The target is a minimum optical phonon frequency of 69.13 cm⁻¹, with a tolerance of 3.00 cm⁻¹, and the candidates are 9 crystals that contain copper. Their minimum optical phonon frequency is calculated individually with PET-OMat-S in UPET.

From earlier calculations, the bulk modulus of the candidates is as follows.

```json
[
  {"candidate": "In2CuAuSn6", "structure": "C2", "bulk modulus (GPa)": 48},
  {"candidate": "Ti2CuPt", "structure": "P4/mmm", "bulk modulus (GPa)": 153},
  {"candidate": "MnCu3", "structure": "P4/mmm", "bulk modulus (GPa)": 114},
  {"candidate": "NiCu3Se2S2", "structure": "Cmm2", "bulk modulus (GPa)": 29},
  {"candidate": "NiCu5Sn2", "structure": "Pmm2", "bulk modulus (GPa)": 115},
  {"candidate": "LaCu2", "structure": "P6/mmm", "bulk modulus (GPa)": 68},
  {"candidate": "NaLi2HfCuSe4", "structure": "P-42m", "bulk modulus (GPa)": 25},
  {"candidate": "MnFeNi3Cu3", "structure": "P-4m2", "bulk modulus (GPa)": 152},
  {"candidate": "CoNi2Cu2", "structure": "R-3m", "bulk modulus (GPa)": 173}
]
```

The selection relies on a trend found earlier for crystals that contain copper: a higher bulk modulus mostly accompanies a higher minimum optical phonon frequency.

Starting with MnCu3, one obtains 130.16 cm⁻¹. This is too high, so a crystal with a lower bulk modulus is taken next: NaLi2HfCuSe4, with a bulk modulus of 25 GPa. It gives 61.64 cm⁻¹. Joining the two most recent results by a straight line indicates a bulk modulus of about 35 GPa. Among those left, NiCu3Se2S2 (29 GPa) lies nearest and gives 67.27 cm⁻¹. With this result the search among the crystals is complete, after three runs.